### Choosing the strain along [100] under uniaxial stress for a target mean nearest-neighbour distance in Mg2NiO3 (Immm)

The task is to find the strain along [100] under uniaxial stress at which the mean nearest-neighbour distance of Mg2NiO3 (Immm) reaches 2.0798 Å, within 0.0005 Å. We answer this with PBEsol calculations in VASP 6.6.1. The settings we are able to run are -1.5, -1, -0.5 and 0 %, and no others.

We start at 0 % and get 2.0822 Å.

The result so far is too high. Since stretching a crystal usually moves its atoms apart, the next run uses -1 %, which gives 2.0759 Å.

Drawing a straight line through the last two results, the target lies near -0.38 %. The nearest available setting, -0.5 %, gives 2.0796 Å.

The result lies within the tolerance, which completes the search.